Step by step: choosing the biaxial strain in the (0001) plane for a wanted mean nearest-neighbour distance in La2SO2 (P-3m1)

Using r2SCAN in VASP, we will search for the biaxial strain in the (0001) plane at which the mean nearest-neighbour distance of La2SO2 (P-3m1) comes to 2.505 Å, allowing a deviation of 0.005 Å. For this question, the allowed settings are 0, +1.5, +3 and +4.5 %. A run at any other setting is not possible.

Our first try is at 0 %, and it gives 2.541 Å. At this point the search has one direction open: the first run used an end setting and its value was too high. So +3 % is next, and it gives 2.495 Å. Between 0 % and +3 % the result crosses the target. A run at +1.5 %, inside that range, gives 2.518 Å. Neighbouring settings +1.5 % and +3 % bracket the target of 2.505 Å, yet neither comes within the tolerance, so no setting works here. Of the two, +3 % comes closest, giving 2.495 Å. Drawing a straight line between the two results, we would reach the target at about +2.3 %.